I want the minimum direct gap of BaSrZr2O6 (Amm2) to come to 3.351 eV, within 0.020 eV, and I search for the biaxial strain in the (100) plane that achieves this with PBEsol calculations in Quantum ESPRESSO. You can choose among -3, -1.5, 0, +1.5 and +3 %, since these are the settings at which runs can be done.

I start at +1.5 % and get 3.597 eV. Too high, but from one point I do not know which way to move. A second run at -1.5 % gives 3.421 eV.

The linear estimate from the last two runs is about -2.7 %. I use -3 %, the nearest available setting, which gives 3.363 eV. That is close enough to 3.351 eV, and the search ends.